We have 15 crystals that contain strontium and want one whose formation energy is -0.760 eV/atom, give or take 0.100 eV/atom. The formation energy is calculated with SIESTA 5.4.2 at the vdW-DF-C09 level, one crystal at a time. For every candidate we already know the mean atomic mass, as shown in the following table.

```
candidate	structure	mean atomic mass (u)
Sr2HfTiO6	Fm-3m	50
Sr2TaBiO6	P2_1/c	66
Sr2HfTaO6	C2/m	63
SrLi4Pb3N4	I-42m	66
Sr2IrS2O2	Imm2	66
SrGa2P2	P6_3/mmc	58
Ba2SrTi3O9	Cm	43
SrZrO3	P4/mbm	45
BaSrCl2F2	R-3m	56
SrHfO2	R3m	75
Sr2TaS2O2	Imm2	65
SrZrO3	Pnma	45
Sr3LaTaAl3O12	Amm2	43
Sr2Ca2GeSn	Pmn2_1	74
Sr2ZrHfO6	P4/mmm	54
```

Among crystals that contain strontium, a higher mean atomic mass has mostly gone with a higher formation energy in earlier results, and this helps us decide what to try next.

We start with Sr2HfTiO6, whose formation energy comes out as -3.609 eV/atom.

That falls short of the target, so we choose a candidate with a higher mean atomic mass, namely Sr2Ca2GeSn at 74 u. The calculation gives -0.781 eV/atom.

This is close enough, so this crystal is our answer after two runs.